Calculations with PBEsol in GPAW 26.7.0 are used to answer one question: at which pressure does Sr6TeCN2 (P4/mmm) reach a density of 5.041 g/cm³, within 0.020 g/cm³? Runs can only be made at 0, 1.5, 3 and 6 GPa.

At 3 GPa, the starting point, the value comes out as 4.808 g/cm³.

Here the result is too low. Since pressure raises the density, we can tell where to look rather than guess. The next run uses 6 GPa, and it yields 5.033 g/cm³.

This meets the target of 5.041 g/cm³ within the tolerance. The search took two runs.